To find which of 12 crystals of space group R-3m reaches a volume per atom of 28.416 Å³ (within 0.700 Å³), candidates were run one by one with PBEsol in SIESTA. The mean atomic mass of every candidate is already known and is listed below.

```
candidate  mean atomic mass (u)
NaSn2As2                   82.1
GeBi2Te4                  143.0
MgCN2                      16.1
Ti2GaC                     44.4
ZnPbTe2                   131.9
CoPt                      127.0
ZrTiN2                     41.8
MgSnSe2                    75.2
NaScS2                     33.0
MgMnO2                     27.8
InAlN2                     42.5
Zr2Ti2C3N                  41.0
```

Among crystals of space group R-3m, a higher mean atomic mass has mostly gone with a larger volume per atom in earlier results, and the search uses this as a guide. The first candidate is ZrTiN2, and its volume per atom comes out as 10.620 Å³. That is too low, so a crystal with a higher mean atomic mass is next: GeBi2Te4, with a mean atomic mass of 143.0 u. It gives 30.976 Å³. From the last two results, a linear estimate calls for a mean atomic mass of roughly 130.3 u. Next is ZnPbTe2, with 131.9 u, returning 28.282 Å³. This is the crystal the search was looking for, so it ends here.